## Screening crystals that contain aluminium for a given band gap

Which of 14 crystals that contain aluminium has a band gap of 0.48 eV, within 0.10 eV? We answer this by calculating the band gap of one candidate after another with WC in GPAW. Structural relaxation had been carried out with PBE before the present calculations.

The mean atomic mass of each candidate is already known and is listed below.

```
candidate           mean atomic mass (u)
LaYAl2O6 (I-42m)                   37.78
AlIn2As3 (I-4m2)                   80.23
Al2GaSbAs2 (Cm)                    65.88
ScAl3N4 (Pm)                       22.74
Al3InO6 (Cm)                       29.18
KTaAlBiO6 (P4mm)                   55.20
AlInO3 (Imma)                      37.96
Al3In3As4P2 (C222)                 65.59
Al3GaB2As4P2 (Cm)                  44.49
YTaNbAlO8 (P2)                     43.14
AlNiCuAg (F-43m)                   64.27
AlGaBSb3 (C222_1)                  78.80
Sc4AlInN6 (Pmmm)                   33.81
AlGaBN3 (C222_1)                   24.92
```

The choice of candidates follows a trend from earlier results for crystals that contain aluminium: a higher mean atomic mass mostly comes with a smaller band gap. We start with KTaAlBiO6, which gives 2.08 eV. Since the result exceeds the target, the next candidate has a higher mean atomic mass. This is AlGaBSb3 (78.80 u), which gives 0.46 eV. It is the crystal that was looked for, and the search ends here.